Biaxial strain in the (001) plane as a control parameter for the mean nearest-neighbour distance of KNbSO2 (P4mm)

Calculations with PBE in ABINIT are used to locate the biaxial strain in the (001) plane at which KNbSO2 (P4mm) has a mean nearest-neighbour distance of 2.237 Å, within 0.002 Å. Calculations are available only at 0, +1.5, +3 and +4.5 %.

At +4.5 %, the starting point, the value is 2.242 Å. So far the value is too high. It is known that stretching a crystal usually moves its atoms apart. The next run accordingly used +1.5 % and obtained 2.218 Å.

Because the target lies between the values at +1.5 % and +4.5 %, the search continues at +3 %, where the result is 2.230 Å. The search ends without a suitable setting. The target 2.237 Å lies between the results for the neighbouring settings +3 % and +4.5 %, but neither falls within the tolerance. The closest is +4.5 %, with 2.242 Å, and a straight line between the two results reaches the target at about +3.9 %.